Which biaxial strain in the (0001) plane gives Zn3AlInO6 (R3m) a strain normal to the plane of -0.4 %, to within 0.1 %? LDA runs in VASP settle this. The accessible settings are limited to -1, -0.5, +0.5 and +1 %.

At +1 % the first run gives -0.8 %. So far the value is too low, and a crystal that is stretched in a plane usually gets thinner across it. Hence the next run uses +0.5 %. Result: -0.4 %. This lies within the tolerance of the target, so no further run is needed. Total: two runs.